Which biaxial strain in the (100) plane gives SnS (Pnma) the band gap we want?

For SnS (Pnma), the aim is a band gap of 0.968 eV, within 0.040 eV. The question is what biaxial strain in the (100) plane gets there, and r2SCAN calculations in VASP answer it. These values rest on structures that had already been relaxed with a different method, rVV10. Not every setting is open to calculation. Runs can be carried out at -2.4, -1.2, 0, +1.2 and +2.4 % only.

Starting at 0 %, the calculation gives 1.225 eV. This lies above the target. A second run at +2.4 % is needed to find the direction, and it gives 1.399 eV. A straight line through the last two runs reaches the target at about -3.5 %. The nearest available setting is -2.4 %, which gives 0.642 eV. The target lies between the results at -2.4 % and 0 %, so the next run is at -1.2 %, between the two. It gives 0.983 eV. That is within the tolerance, so the search ends after four runs.

The table that follows gathers every run in this search, from first to last.

| strain (%) | band gap (eV) |
|---|---|
| 0 | 1.225 |
| 2.4 | 1.399 |
| -2.4 | 0.642 |
| -1.2 | 0.983 |